Screening of films with (100) faces for a chosen band gap

Which of 12 films with (100) faces has a band gap of 2.68 eV, within 0.08 eV? To answer this, the band gap was calculated for one candidate at a time with HSE06 in the unnamed plane-wave code. Each candidate's mean nearest-neighbour distance has been obtained in earlier calculations. The values are summarised in the following table.

| candidate | crystal structure | film | mean nearest-neighbour distance (Å) |
|---|---|---|---|
| Ca2PtO4(100) | Pbam | 14.3 Å | 2.089 |
| AlAgHg2S4(100) | I-42m | 14.4 Å | 2.338 |
| Cu2SiS3(100) | Cmc2_1 | 16.2 Å | 2.167 |
| Sr3SiO(100) | Pnma | 3.5 Å | 2.569 |
| Ba2Cu2O3(100) | C2/m | 12.9 Å | 1.984 |
| CdHg2Se2S(100) | Cmc2_1 | 19.2 Å | 2.584 |
| Pb3O4(100) | Pbam | 13.6 Å | 2.199 |
| Ag3AsS4(100) | Pmn2_1 | 3.9 Å | 2.248 |
| GaAg2BS4(100) | I-4 | 5.5 Å | 2.092 |
| BiVO4(100) | I4_1/amd | 7.3 Å | 1.777 |
| Zn3Hg2Se5(100) | Imm2 | 8.2 Å | 2.458 |
| Cd4HgTe4Se(100) | Imm2 | 4.5 Å | 2.696 |

In earlier results for films with (100) faces, a larger mean nearest-neighbour distance usually came with a smaller band gap. Candidates were selected with this in mind.

For AlAgHg2S4(100), the first candidate, the result is 2.01 eV. Below target. Next is Cu2SiS3(100), chosen for its smaller mean nearest-neighbour distance (2.167 Å), with the result 2.70 eV. This crystal is therefore the one sought, and the search ends here.